The question is at which pressure the density of YGaN2 (P-4m2) comes to 5.59 g/cm³ to within 0.01 g/cm³. It is answered by calculations with PET-MAD-S 1.6 in UPET. The available settings are limited to 0, 2.5, 5 and 7.5 GPa, and each run uses one of these.

First setting: 0 GPa. Result: 5.32 g/cm³.

The current result is too low. It is known that pressure raises the density, so the search moves to 5 GPa, where the value is 5.50 g/cm³.

Drawing a straight line through the two latest results puts the target near 7.5 GPa, so the next run is at 7.5 GPa. It gives 5.59 g/cm³.

The result agrees with the target of 5.59 g/cm³ to within the tolerance, so the search is complete after three runs.